# On the strain along [0001] under uniaxial stress required for a chosen volume per atom in Si5SnC6 (P3m1)

The aim is to find the strain along [0001] under uniaxial stress at which Si5SnC6 (P3m1) has a volume per atom of 11.72 Å³, to within 0.01 Å³. Each run uses GFN1-xTB in tblite. Only the settings 0, +0.8, +1.6 and +2.4 % can be computed.

Starting at 0 %, the calculation returns 11.59 Å³.

It is established that stretching a crystal usually gives it more volume. With the value so far too low, the search continues at +1.6 %. The result is 11.72 Å³. With the target at 11.72 Å³, the result falls within the tolerance. The search therefore stops.